To find the pressure that gives SrRu2PbO6 (Fm-3m) a lattice parameter a of 7.772 Å within 0.004 Å, I ran PBEsol calculations in VASP 6.6.1. The available settings for runs are 0, 1.5, 3 and 6 GPa, and no others.

I started at 0 GPa, which gives 7.848 Å. The value so far is too high. Since pressure usually shortens the lattice parameters, the next run was 3 GPa, which gave 7.809 Å.

The linear estimate from the last two runs is about 5.8 GPa. The closest setting available is 6 GPa, giving 7.773 Å. This meets the target of 7.772 Å within the tolerance, and the search stops after three runs.

Below is each run mentioned so far, in the sequence in which it was carried out.

```
pressure (GPa)  a (Å)
0               7.848
3               7.809
6               7.773
```